Locating a given formation energy among crystals that contain lead

Out of 11 crystals that contain lead, the search looks for one with a formation energy of -1.0128 eV/atom ± 0.1000 eV/atom. Each candidate is calculated in turn with MACE-MPA-0 in MACE.

Values of mean nearest-neighbour distance from earlier calculations are available for all candidates and are shown here.

```
candidate,mean nearest-neighbour distance (Å)
CaHf2PbO6 (P4mm),2.1317
Ge3SnPb3C (Amm2),2.5208
BaSrTiPbO6 (F-43m),2.1857
Si3PbO8 (Cmmm),1.8333
Si2Pb3C (I-4m2),2.5222
CdPb3Te2Se2 (Cm),3.0504
InPbO3 (cubic perovskite),2.2777
ZrSnPb2O6 (Cm),2.1221
BaHf2PbO6 (P4/mmm),2.2595
ZrTiPb2O6 (Amm2),2.0272
TaPb2SbO6 (P4/mmm),2.2000
```

For crystals that contain lead, earlier results indicate that mean nearest-neighbour distance and formation energy mostly rise together. Candidates with a larger mean nearest-neighbour distance are therefore expected to have a higher formation energy.

Calculated first, BaHf2PbO6 has a formation energy of -3.1150 eV/atom.

This result is too low. A crystal with a larger mean nearest-neighbour distance is therefore next. This is Si2Pb3C, with a mean nearest-neighbour distance of 2.5222 Å. It gives 0.8113 eV/atom.

The straight line through the two most recent results reaches the target at a mean nearest-neighbour distance of about 2.4002 Å. Ge3SnPb3C, whose mean nearest-neighbour distance of 2.5208 Å is nearest, yields 0.5344 eV/atom.

The value is above the target. Next comes a crystal with a smaller mean nearest-neighbour distance: InPbO3, at 2.2777 Å. Its result is -1.0754 eV/atom.

This value lies within the tolerance, which identifies the crystal sought. The search stops after four runs.